Our question concerns NaScO2 (R-3m): what pressure brings its volume per atom to 10.95 Å³, give or take 0.04 Å³? To find out, we run LDA calculations in CP2K. You are limited to the settings 0, 2, 4 and 8 GPa, and no runs can be made at values in between.

The first calculation, at 0 GPa, yields 11.06 Å³. Our current result is too high, and we know that pressure lowers the volume per atom. This tells us which side of the range to search, and the next run, with 4 GPa, gives 10.71 Å³. Fitting a straight line through the last two runs, we expect the target at about 1.3 GPa, so the next run is at 2 GPa, the nearest possible setting. It gives 10.88 Å³. No available setting meets the target of 10.95 Å³. It lies between the results for the neighbouring settings 0 GPa and 2 GPa, yet both miss it by more than the tolerance allows. Of these, 2 GPa comes closest with 10.88 Å³, while linear interpolation between them places the target at roughly 1.2 GPa.